Which of the films with (001) faces that contain sulfur reaches a target electron affinity

The question is which of 10 films with (001) faces that contain sulfur has an electron affinity of 4.698 eV, within 0.090 eV. To answer it, the electron affinity is calculated with HSE06@PBE in GPAW, one candidate after the other. The structures used here come from an earlier relaxation with r2SCAN. The table lists the band gap of each candidate, taken from earlier calculations.

| candidate | crystal structure | film | band gap (eV) |
|---|---|---|---|
| Na3SbS4(001) | I-43m | 7.1 Å | 3.3 |
| MgS(001) | rock salt | 15.5 Å | 3.9 |
| ZnS(001) | P4_2/mnm | 7.6 Å | 3.8 |
| Na4ZnCdS4(001) | I222 | 5.4 Å | 3.2 |
| AlGaS3(001) | C2/m | 13.5 Å | 2.6 |
| Li2SO4(001) | P2_1/c | 7.9 Å | 7.4 |
| BaMoS4(001) | I4_1/a | 4.1 Å | 2.8 |
| SnS2(001) | Fd-3m | 7.8 Å | 1.9 |
| PbS(001) | rock salt | 5.9 Å | 2.3 |
| CsGaS2(001) | C2/c | 8.3 Å | 3.8 |

For films with (001) faces that contain sulfur, earlier results suggest that the band gap and the electron affinity tend to move in opposite directions. Candidates with a larger band gap are therefore expected to have a smaller electron affinity. We start with BaMoS4(001), which gives 3.677 eV. To bring the value up, the search moves to a smaller band gap. With 2.3 eV, PbS(001) is chosen, and it gives 2.590 eV. For PbS(001), the result moved away from the target. This shows that the band gap is not the whole story. The search goes on from here. Since the value is too low, we turn to SnS2(001), with a smaller band gap of 1.9 eV. The result is 4.677 eV. This crystal is the one that was looked for, and the search ends here.